The density of states near the Fermi level of crystals of space group P3m1 and the choice of a crystal

We now seek, among 16 crystals of space group P3m1, a crystal with a density of states near the Fermi level of 0.45 states/eV per atom, allowing 0.02 states/eV per atom. The density of states near the Fermi level is obtained with LDA in GPAW for one candidate after another. The crystal structures had been relaxed beforehand with another method, r2SCAN+D3(BJ). The mean atomic mass is already known for all candidates. It is listed in the following table.

| candidate | mean atomic mass (u) |
|---|---|
| InB2PN2 | 32.57 |
| TaMoSeS3 | 75.34 |
| AlB2PN2 | 17.93 |
| TiTaSnS6 | 59.99 |
| TaSn2SeS5 | 73.07 |
| Ta2WSe4S2 | 102.86 |
| Zn3SiSe | 60.64 |
| GaB2PN2 | 25.06 |
| TaWSe2S2 | 97.81 |
| ReWTe2Se2 | 130.53 |
| ZrHfTeSe3 | 105.70 |
| InB2SbN2 | 47.70 |
| TaNbSeS3 | 74.83 |
| NbSnS4 | 56.64 |
| HfTaSnTe6 | 138.19 |
| ReMoSe2S2 | 84.04 |

Among crystals of space group P3m1, a higher mean atomic mass has mostly gone together with a higher density of states near the Fermi level in earlier results, and the search makes use of this.

The first candidate is Ta2WSe4S2, whose density of states near the Fermi level comes out as 0.54 states/eV per atom.

Since the value is too high, the next candidate is ReMoSe2S2, with a lower mean atomic mass of 84.04 u. Its result is 0.60 states/eV per atom.

With ReMoSe2S2 the value moved the wrong way. The mean atomic mass guides the search, but it does not decide everything, and we carry on. To bring the value down, we move to a lower mean atomic mass and take Zn3SiSe, at 60.64 u. The calculation gives 0.17 states/eV per atom.

A straight line through the last two results puts the target at a mean atomic mass of about 75.88 u. Of the remaining candidates, TaMoSeS3 comes nearest, at 75.34 u, and it gives 0.44 states/eV per atom.

This crystal is therefore the one we were looking for.